## Which of the crystals that contain magnesium has the wanted volume per atom

Which of these 11 crystals that contain magnesium reaches a volume per atom of 11.93 Å³ within 0.80 Å³? Running them in turn with PBE in Quantum ESPRESSO 7.5. Mean atomic mass is already known for every candidate. Listed below.

\begin{tabular}{lr}
\hline
candidate & mean atomic mass (u) \\
\hline
MgCd2Co3O6 (Cm) & 43.5 \\
MgZnSi2O6 (R3) & 24.2 \\
Mg2Sb (antifluorite) & 56.8 \\
Mg4CdTe5 (R3m) & 84.8 \\
MgZnSeS (P3m1) & 50.2 \\
MgAl2Se4 (spinel) & 56.3 \\
Li2MgSi2O6 (R-3) & 17.3 \\
MgCu2SiS4 (P-3m1) & 38.5 \\
Ba2MgIrO6 (Fm-3m) & 58.7 \\
MgZn2O3 (Cmc2\_1) & 33.8 \\
MgZn3CdTe5 (R3m) & 97.1 \\
\hline
\end{tabular}

Earlier results on crystals that contain magnesium: mean atomic mass and volume per atom mostly rise together. A higher mean atomic mass usually means a larger volume per atom. This guides which candidate to try. First calculation, Ba2MgIrO6: 13.62 Å³. The value is too high. With a lower mean atomic mass of 56.3 u, MgAl2Se4 is next and gives 22.79 Å³. Result for MgAl2Se4 went the wrong way. Mean atomic mass alone does not decide it. Continuing. Over target, so lower mean atomic mass next. Candidate MgZnSi2O6, mean atomic mass 24.2 u. Result: 9.20 Å³. Linear estimate for mean atomic mass: 30.6 u. MgZn2O3 is closest among those left, with 33.8 u. Value 12.28 Å³. So this crystal meets the target of 11.93 Å³. Search finished after four runs.